The aim is to find the share of Sr replaced by Ca at which the volume per atom of Sr (hcp) comes to 45.939 Å³, within 0.600 Å³, using PET-OMAD-S calculations in UPET. The accessible settings are limited to 0, 25, 50, 87.5 and 100 %, and no intermediate values can be run.

At 87.5 %, the first run gives 41.892 Å³.

This is too low, and one run does not show which way to go, so a second run is made at 50 %. It gives 46.032 Å³. This meets the target of 45.939 Å³ within the tolerance, and no further runs are needed after two runs.